Which of 16 crystals that contain copper has a maximum zone-centre phonon frequency without LO shift of 327.8 cm⁻¹, to within 30.0 cm⁻¹? The maximum zone-centre phonon frequency without LO shift is obtained candidate by candidate from r2SCAN calculations in the unnamed code. The table below lists the mean nearest-neighbour distance of each candidate, taken from earlier calculations.

| candidate | mean nearest-neighbour distance (Å) |
|---|---|
| ZnAlCuSe3 (Cm) | 2.3942 |
| Nb2CuRu (I4/mmm) | 2.7603 |
| ZnCu2PbS4 (I-4) | 2.3349 |
| CuIr2 (I4/mcm) | 2.3918 |
| InCuPd2 (I4/mmm) | 2.7366 |
| CuW (P4/mmm) | 2.6487 |
| AlCu2BSe4 (I-4) | 2.2084 |
| CuAgPt (half-Heusler) | 2.5263 |
| Th2Cu (I4/mcm) | 3.0149 |
| GaCuSiO4 (Cc) | 1.6936 |
| SrCu2O2 (I4_1/amd) | 1.9562 |
| CuBiO2 (R-3m) | 1.9507 |
| NaCuH2S2 (C2) | 1.7266 |
| Cu2ZnSnS4 (P-42m) | 2.3204 |
| CuAgIrRu (P4mm) | 2.6332 |
| CuPS (Pnma) | 2.1438 |

Among crystals that contain copper, a larger mean nearest-neighbour distance has in earlier results mostly gone together with a lower maximum zone-centre phonon frequency without LO shift, and the selection follows this relation.

The first candidate is AlCu2BSe4, with a maximum zone-centre phonon frequency without LO shift of 538.9 cm⁻¹. The value lies above the target. The search therefore moves to ZnCu2PbS4, with a larger mean nearest-neighbour distance of 2.3349 Å, and obtains 299.1 cm⁻¹. The result matches the target of 327.8 cm⁻¹ within the tolerance, so this is the crystal that was looked for.